Task: find, among 8 crystals that contain magnesium, a crystal whose minimum direct gap is 0.9 eV (tolerance 0.2 eV). Method: LDA, program: Quantum ESPRESSO, one candidate per run.

The following table lists the volume per atom of each candidate, known from earlier calculations.

| candidate | volume per atom (Å³) |
|---|---|
| MgZnSeS (P3m1) | 21.71 |
| MgSe (R3m) | 25.33 |
| MgS (R3m) | 21.87 |
| MgHgSe2 (P3m1) | 26.65 |
| SrMg2As2 (P-3m1) | 23.75 |
| Mg2SiGeO6 (R3) | 9.04 |
| SrMgGe (half-Heusler) | 27.09 |
| MgSiO3 (R-3) | 8.59 |

Among crystals that contain magnesium, a larger volume per atom has mostly gone with a smaller minimum direct gap in earlier results. The search uses this as a guide. The first candidate is MgZnSeS. Its minimum direct gap comes out at 1.9 eV. Too high, so a larger volume per atom is chosen: MgSe, at 25.33 Å³. Result: 2.5 eV. The rule of thumb fails for MgSe, whose result moved away from the target. So the volume per atom is not sufficient as a guide, and the search proceeds. To lower the result, SrMgGe is taken next, with a larger volume per atom of 27.09 Å³. It gives 0.9 eV. This crystal meets the target 0.9 eV within the tolerance, so it is the one sought. The search ends after three runs.